The density of HfTi3Si2Ge2 (Pm) should reach 7.077 g/cm³, within 0.010 g/cm³. The biaxial strain in the (001) plane needed for this is found from PBEsol calculations in VASP 6.6.1. Calculations are available only at the following settings: -2.25, -1.5, -0.75 and 0 %.

At 0 %, the first run yields 6.946 g/cm³. The result is too low, and because stretching a crystal usually lowers its density, the next setting is −0.75 %. It yields 7.002 g/cm³.

A straight line through the two latest runs gives about −1.75 %. Rounded to the nearest setting, −1.5 %, the run yields 7.057 g/cm³. Still short of the target, the next run goes further, to −2.25 %, and yields 7.110 g/cm³. Between the adjacent settings −2.25 % and −1.5 % the result passes through 7.077 g/cm³, but neither setting gives a value within the tolerance. The best available choice is −1.5 %, at 7.057 g/cm³. The target would be reached at about −1.78 % on a straight line between the two results.